The search looks among 10 crystals of space group Pmm2 for one with a formation energy of -0.2353 eV/atom, within 0.0200 eV/atom. Each candidate is calculated in turn with PBE in VASP 6.6.1.

The table below gives the known mean atomic mass of every candidate.

```
candidate,mean atomic mass (u)
Sr2ZrHfO6,54
In4Sb3P,107
FeAg3,95
Al3InSb2As2,74
RbCd3HgAs3,106
Dy4FeNi2Si12,61
Er4Ni2B5,76
InAg6Sn,110
HfTi2NbSi4,60
IrMo3,120
```

Among crystals of space group Pmm2, a higher mean atomic mass mostly goes with a higher formation energy, according to earlier results. The search made use of this.

The first candidate is InAg6Sn. Its formation energy is 0.0558 eV/atom. The result is too high. The next crystal, RbCd3HgAs3, has a lower mean atomic mass of 106 u. It yields -0.1714 eV/atom. The value is too high. The search moves to a lower mean atomic mass. FeAg3, with 95 u, gives 0.2909 eV/atom. The value for FeAg3 moved away from the target, against expectation. The mean atomic mass is therefore not the whole story. The search goes on. Since the value exceeds the target, the search moves to a lower mean atomic mass. Al3InSb2As2, at 74 u, gives -0.2491 eV/atom. The crystal meets the condition. The search took four runs.